### Finding the strain along [001] under uniaxial stress at which Ba2ZrTiO6 (P4/mmm) reaches a set density

At which strain along [001] under uniaxial stress does the density of Ba2ZrTiO6 (P4/mmm) reach 6.176 g/cm³, within 0.005 g/cm³? Rigid-ion Morse calculations in LAMMPS answer this. No setting other than -1.6, -0.8, 0, +0.8 and +1.6 % can be run.

Run one, at -1.6 %: 6.196 g/cm³.

The value so far is too high. Since stretching a crystal usually lowers its density, the next run uses 0 %, which gives 6.149 g/cm³.

By a linear estimate the target lies at about -0.92 %. The run at -0.8 %, the nearest setting, gives 6.173 g/cm³.

This is within the tolerance, so the search ends.